Using r2SCAN+D3(BJ) in VASP, we search for the pressure at which the lattice parameter b of WMoSe3S (P2_1/m) equals 3.2642 Å within 0.0007 Å. The available settings are limited to 0, 0.5, 1 and 1.5 GPa.

We start at 0 GPa and obtain 3.2690 Å. The value so far is too high. Since pressure usually shortens the lattice parameters, the next run used 1 GPa, which gave 3.2590 Å.

By a straight line through the last two points, the target lies near 0.48 GPa. At 0.5 GPa, the closest available, the result is 3.2640 Å. That lies within tolerance of the target of 3.2642 Å. The search ends after three runs.